The question is at which biaxial strain in the (001) plane the band gap of CsCdCl3 (cubic perovskite) reaches 1.59 eV, within 0.01 eV, and PBEsol calculations in VASP are used to find it. The choice is restricted to 0, +1.5, +3 and +4.5 %, since those are the only settings at which runs can be made.

The first run, at 0 %, gives 1.67 eV.

The first run used the setting at the very end of the range, and its result was too high, so the search continued with the settings on the only side left, beginning with +3 %. It gave 1.53 eV.

Drawing a straight line through the two most recent points puts the target near +1.7 %, so the next run is at +1.5 %, the closest setting available, and it yields 1.59 eV.

That falls within the tolerance, so no further runs are needed.